Reaching a target minimum direct gap in Li2TaNbO6 (R-3) by adjusting the biaxial strain in the (0001) plane

Which biaxial strain in the (0001) plane gives Li2TaNbO6 (R-3) a minimum direct gap of 5.20 eV, within 0.01 eV? Calculations with PBEsol0, carried out in VASP 6.6.1, settle this. Before these calculations, all structures had been relaxed with PBEsol. The accessible settings are limited to -2.4, -1.2, 0, +1.2 and +2.4 %.

Starting at 0 %, the calculation returns 5.13 eV.

This value is too low. One run does not show which way to move, so a second run is made at −1.2 %. It gives 5.20 eV.

The target of 5.20 eV is thus met within the tolerance. The search ends after two runs.